We seek the biaxial strain in its plane at which WMoTe4 (single layer) has an ionisation energy of 5.124 eV, to within 0.006 eV. The ionisation energy is calculated with LDA using VASP 6.6.1. Consider only -1.5, -0.75, 0, +0.75 and +1.5 %, since runs at any other setting are not possible here.

The first run, at +0.75 %, gives 5.093 eV. The value is below the target, and a single point gives no direction. We therefore try 0 %, which gives 5.064 eV. Drawing a straight line through the last two results puts the target near +1.55 %. The closest setting available is +1.5 %. It gives 5.125 eV. The value is accepted. In total, three runs were made.